## Finding the pressure that gives SrSc2NbO6 (R32) the right lattice parameter a

The aim here is to find the pressure at which the lattice parameter a of SrSc2NbO6 (R32) reaches 5.6213 Å, within 0.0030 Å. Calculations with r2SCAN+SOC in the unnamed plane-wave code provide the answer. Runs are available at 0, 1.5, 3, 4.5 and 6 GPa and at no other settings.

The search begins at 1.5 GPa, where the result is 5.6363 Å. It is known that pressure usually shortens the lattice parameters. Since the value found so far is too high, the search shifts accordingly to 3 GPa, where the result is 5.6205 Å. With that, the target of 5.6213 Å is met within the tolerance, and two runs turned out to be enough. An interpolation between the runs puts the point of exactly 5.6213 Å at roughly 2.92 GPa.